## A screen of sheets that contain bismuth for a chosen ionisation energy

We search 15 sheets that contain bismuth for one with an ionisation energy of 6.46 eV to within 0.06 eV. Candidates are calculated one after another using rev-vdW-DF2 in VASP. As a starting point, the table below gives the mean nearest-neighbour distance of each candidate, taken from earlier calculations.

```
candidate	form	mean nearest-neighbour distance (Å)
BiSbSe3	turned 180°, Se over Sb	2.878
BiSb3Se6	single layer	2.831
SrBiS2F	single layer	2.563
BiBrO	single layer	2.623
BiIO	2 layers	2.699
SnBiSbTe4	turned 180°, Te over a deeper Te	3.096
Ge2Bi2Se5	single layer	2.844
BiSb3Te6	single layer	3.039
MnBi2Te4	single layer	2.986
BiSb5Te9	single layer	3.044
GeBi2Te4	parallel, Te over a deeper Te	3.035
AgBiP2Se6	2 layers	2.350
PbBi2Se4	2 layers	2.955
GeSnBi4Te8	2 layers	3.062
Bi2S3	turned 180°, S over Bi	2.790
```

For sheets that contain bismuth, earlier results indicate that the ionisation energy is mostly lower when the mean nearest-neighbour distance is larger. The search makes use of this. A first calculation for GeSnBi4Te8 yields 5.09 eV. The result lies below the target. Moving to a smaller mean nearest-neighbour distance, we calculate BiBrO (mean nearest-neighbour distance 2.623 Å) and find 7.46 eV. A straight line through the last two results puts the target at a mean nearest-neighbour distance of about 2.808 Å. Of the crystals left, Bi2S3 comes nearest, with 2.790 Å, and gives 6.30 eV. The value falls short of the target, so we turn to a smaller mean nearest-neighbour distance and calculate BiIO (2.699 Å), which yields 6.45 eV. This crystal matches the target of 6.46 eV within the tolerance and is the one that was looked for.